In this example, the question is which of 14 crystals that contain aluminium has a mean nearest-neighbour distance of 2.704 Å, within 0.030 Å. We calculate the mean nearest-neighbour distance for one candidate at a time, using r2SCAN+D3(BJ) in VASP 6.6.1.

To guide the choice, the table below gives the known mean atomic mass for every candidate.

```
candidate,structure,mean atomic mass (u)
AlInTe2,P-6m2,99.25
AlB2P3,P-3m1,23.59
Al2InAsP4,P3m1,45.95
AlGaSbAs,P3m1,73.35
LiAlAg2,Heusler,62.42
AlH2N,P3m1,10.75
Ga3AlN4,P-43m,36.52
Al8Te3Se3S2,Pm,56.23
La3Al,Cu3Au type,110.93
Al3BSb2As2,Amm2,60.64
Al4TeSeS2,P3m1,47.33
AlB3Sb4,C2/m,68.31
AlGa3Sb4,R3m,90.40
AlInP2,P-4m2,50.94
```

Since earlier results for crystals that contain aluminium show that a higher mean atomic mass mostly comes with a larger mean nearest-neighbour distance, the mean atomic mass gives us a hint about where to look.

1. As a first try, AlH2N gives 1.316 Å.
2. That falls short, so the next candidate is AlInTe2, with a higher mean atomic mass of 99.25 u. Its result is 2.712 Å.

The result for AlInTe2 is 2.712 Å, close enough to 2.704 Å, so the search ends after two runs.